# Finding the share of P replaced by As that gives GaP (zinc blende) the wanted lattice parameter a

We looked for the share of P replaced by As at which the lattice parameter a of GaP (zinc blende) comes to 5.6661 Å, give or take 0.0100 Å. All runs were done with PET-OMAD-S in UPET. Keep in mind that results exist only at 0, 25, 50, 75 and 100 %.

The search begins at 25 %, with a result of 5.4936 Å. The target is higher than that, but one point isn't enough to know which way to go. A run at 50 % gives 5.5500 Å. Since the last step helped but not enough, we push on to 75 %, which gives 5.6059 Å. The direction was right, the distance not yet. The next run, at 100 %, gives 5.6642 Å. This lands within the tolerance around the target of 5.6661 Å, so no further runs are needed.